**Memo: biaxial strain in the (001) plane needed to reach a target mean nearest-neighbour distance for Zr3HfO8 (Amm2)**

Target: a mean nearest-neighbour distance of 2.061 Å for Zr3HfO8 (Amm2), within 0.002 Å. The setting varied is biaxial strain in the (001) plane, and the mean nearest-neighbour distance is calculated with PBE using GPAW 26.7.0. Runs are available only at -3, -2, -1 and 0 %.

First, at 0 %: 2.073 Å. The value so far is too high. Since stretching a crystal usually moves its atoms apart, the next run moves to −2 %, which gives 2.052 Å. From the last two points, a linear estimate places the target at about −1.1 %. The run at −1 %, the closest setting, returns 2.062 Å. Since this is within tolerance, the search ends after three runs.